Selecting crystals of space group R3m by their density of states near the Fermi level

Among 11 crystals of space group R3m, we searched for one with a density of states near the Fermi level of 0.22 states/eV per atom to within 0.02 states/eV per atom. Each candidate was calculated in turn with r2SCAN+rVV10 as implemented in VASP 6.6.1. All structures were first relaxed with LDA, a method other than the one used here. The following table lists the mean atomic mass, which is known for every candidate.

| candidate | mean atomic mass (u) |
|---|---|
| HfNbCN | 74.4 |
| Ga5PbP4 | 68.0 |
| Ga5InP4 | 58.7 |
| LiAlPBr | 36.2 |
| Ta2V2SiC3 | 66.0 |
| Hf2NbCr2N5 | 62.4 |
| Ga5CdP4 | 58.5 |
| Ta2Nb2SiC3 | 76.5 |
| Zr2Ta2SiC3 | 76.1 |
| Cu2AsBr | 70.5 |
| MgGa5P4 | 49.7 |

In earlier results for crystals of space group R3m, crystals whose mean atomic mass is higher mostly have a higher density of states near the Fermi level. We rely on this trend when selecting candidates. The first calculation, for Zr2Ta2SiC3, gave 0.29 states/eV per atom. The last result exceeded the target. We therefore moved to a lower mean atomic mass and calculated Cu2AsBr (70.5 u), obtaining 0.31 states/eV per atom. The result for Cu2AsBr moved away from the target, against the rule of thumb. So the mean atomic mass is not all that counts. Since the value was above the target, we chose a crystal with a lower mean atomic mass. The choice was Ta2V2SiC3, at 66.0 u, which gave 0.55 states/eV per atom. The value for Ta2V2SiC3 moved away from the target, which the rule of thumb did not predict. Other factors besides the mean atomic mass are involved. To lower the result, the next candidate needed a lower mean atomic mass. LiAlPBr, with 36.2 u, gave 0.22 states/eV per atom. The target was reached with LiAlPBr, at 0.22 states/eV per atom.